Sought: a crystal among 13 films with (11-20) faces whose ionisation energy is 6.4 eV, within 0.1 eV. The ionisation energy is obtained with HSE03 in VASP, for one candidate at a time. The geometries were taken from an earlier relaxation with r2SCAN.

Values of the band gap from earlier calculations are given below for all candidates.

\begin{tabular}{lrrr}
\hline
candidate & crystal structure & film & band gap (eV) \\
\hline
ZnHgTeSe(11-20) & P3m1 & 12.9 Å & 1.3 \\
Ge4SnTe4Se(11-20) & R3m & 8.4 Å & 1.0 \\
CdHgSeS(11-20) & R3m & 6.4 Å & 1.8 \\
Al3GaInP5(11-20) & R3m & 7.8 Å & 1.9 \\
Al2In3As5(11-20) & R3m & 8.4 Å & 1.6 \\
SnPb4Te3S2(11-20) & R-3m & 8.8 Å & 1.4 \\
Hg2TeSe(11-20) & R3m & 4.6 Å & 1.7 \\
MgZnO2(11-20) & R3m & 4.8 Å & 3.3 \\
GeC5(11-20) & P3m1 & 8.3 Å & 1.0 \\
Cd2HgTeS2(11-20) & P3m1 & 8.6 Å & 1.7 \\
Cd2PCl(11-20) & P3m1 & 6.4 Å & 1.7 \\
SnPb4TeS4(11-20) & R3m & 4.2 Å & 1.7 \\
ScCuTe2(11-20) & P3m1 & 8.5 Å & 1.6 \\
\hline
\end{tabular}

Earlier results for films with (11-20) faces show that those with a larger band gap mostly have a higher ionisation energy. This was used to guide the choice of candidates. First, ScCuTe2(11-20) is calculated, giving an ionisation energy of 5.3 eV. A crystal with a larger band gap is required, as the last value is too low. MgZnO2(11-20), whose band gap is 3.3 eV, yields 6.4 eV. The target of 6.4 eV is matched within the tolerance by this crystal, and the search was closed after two runs.